We seek, among 12 crystals of space group I4mm, one whose formation energy is −0.501 eV/atom within 0.100 eV/atom, calculating the formation energy of one candidate at a time with PBE in CP2K 2026.2.

Values of mean nearest-neighbour distance from earlier calculations are as follows.

```
candidate,mean nearest-neighbour distance (Å)
ZrHf2Nb2N5,2.23
NiCuRu,2.55
TaVO5,1.81
ZrMoS5,2.30
ZrMoO5,1.88
TiTaNbSi3,2.55
BaHf2PbO6,2.21
VWO5,1.83
NiIrRuSi6,2.41
ZrMoSe5,2.43
YAlInP3,2.61
In2Ni3Ag,2.58
```

In earlier results for crystals of space group I4mm, the formation energy is mostly higher where the mean nearest-neighbour distance is larger. This is used to select among the candidates.

1. Starting with TaVO5, the formation energy comes out as −2.418 eV/atom.
2. Too low, so a crystal with a larger mean nearest-neighbour distance is next: ZrMoS5, with mean nearest-neighbour distance 2.30 Å. It gives −0.490 eV/atom.

The result matches the target −0.501 eV/atom, so this is the crystal looked for. The search stops after two runs.